Tuning the transverse strain of LiTaO3 (R3c) by strain along [0001] under uniaxial stress

The aim is to find the strain along [0001] under uniaxial stress that brings the transverse strain of LiTaO3 (R3c) to 0.233 %, to within 0.050 %. Each run is a calculation with PET-OMat-S in UPET. Calculations are available only at -1.6, -0.8, +0.8 and +1.6 %.

A first run at -1.6 % yields 0.491 %.

The value found up to this point is too high. A crystal that is stretched in one direction usually shrinks across it, so the search moves to +0.8 %, where the result is -0.238 %.

A straight line through the last two runs reaches the target at about -0.75 %. The nearest available setting is -0.8 %, which gives 0.240 %.

That is close enough to the target of 0.233 %, and the search stops here.

The table below lists all of these runs in the order in which they were made.

| strain (%) | transverse strain (%) |
|---|---|
| -1.6 | 0.491 |
| 0.8 | -0.238 |
| -0.8 | 0.240 |